### Biaxial strain in the (001) plane and the band gap of CdF2 (fluorite)

At which biaxial strain in the (001) plane does the band gap of CdF2 (fluorite) reach 3.36 eV, within 0.01 eV? This is answered by calculations with MS2 in VASP. All calculations used structures previously relaxed with PBEsol. Calculations are available only at the following settings: -1.6, -0.8, 0, +0.8 and +1.6 %.

The search starts at 0 %. The result there is 3.32 eV.

The target is higher than this. A second run, at +0.8 %, is needed to see in which direction to proceed, and it gives 3.28 eV.

From a linear estimate based on the last two runs, the target should be reached at roughly -0.80 %. The nearest available setting is -0.8 %, so the next run is made there. It gives 3.34 eV.

A linear estimate gives about -1.33 %. The next run uses the nearest available setting, -1.6 %, and yields 3.36 eV.

This agrees with the target of 3.36 eV to within the tolerance, which ends the search after four runs.